**Finding the strain along [0001] under uniaxial stress that gives B2PN (R3m) the mean nearest-neighbour distance I want**

The question is at which strain along [0001] under uniaxial stress the mean nearest-neighbour distance of B2PN (R3m) reaches 1.688 Å, within 0.001 Å, and PBEsol calculations in VASP 6.6.1 are used to find it. Runs are only possible at 0, +0.8, +1.6 and +2.4 %, so the answer has to come from one of those settings.

The search begins at +1.6 %, which gives 1.692 Å. At this point the result is too high. We know that stretching a crystal usually moves its atoms apart, so the search moves to +0.8 %, and that run gives 1.688 Å. That is within the tolerance of the target, so the search stops here.